# Which of the crystals of space group R-3m that contain tin has the wanted volume per atom: work so far

We are looking for a crystal among 8 crystals of space group R-3m that contain tin whose volume per atom is 26.686 Å³, to within 0.200 Å³. Each candidate is calculated with PBEsol in the unnamed plane-wave code, one after the other. To guide the choice, the table gives the mean atomic mass of every candidate, which we already have.

```
candidate  mean atomic mass (u)
Ge2Sn3                    100.3
SnPb6S7                   113.3
Sn2Pb3Se5                 125.4
SnPb6Te7                  161.1
SnPb6Se7                  136.8
SiSn                       73.4
Si3Sn2                     64.3
SnP3                       52.9
```

Among crystals of space group R-3m that contain tin, a higher mean atomic mass has mostly gone together with a larger volume per atom in earlier results. That trend helps decide which candidate to try next.

We started with Ge2Sn3, which gives 30.120 Å³. The result is above the target, which points to a crystal with a lower mean atomic mass. Next is Si3Sn2 (64.3 u), giving 25.282 Å³. The last two results define a straight line that reaches the target at a mean atomic mass of about 74.7 u. Among those left, SiSn is closest (73.4 u), and its result is 26.693 Å³. This crystal meets the target within the tolerance, so no further candidates were needed after three runs.